What pressure gives Zr3Hf2Ti3Si8 (Pmm2) the wanted change in volume per atom

I want the pressure at which Zr3Hf2Ti3Si8 (Pmm2) has a change in volume per atom of -9.159 %, to within 0.300 %. The runs are PBEsol calculations in VASP. My calculations are restricted to 3, 6, 9 and 12 GPa, so the answer has to come from those runs.

Run 1, at 6 GPa, gives -4.485 %. Too high. With a single run I cannot tell the direction, so I make a second run at 12 GPa, which gives -8.983 %. That is within the tolerance, so I stop here after two runs.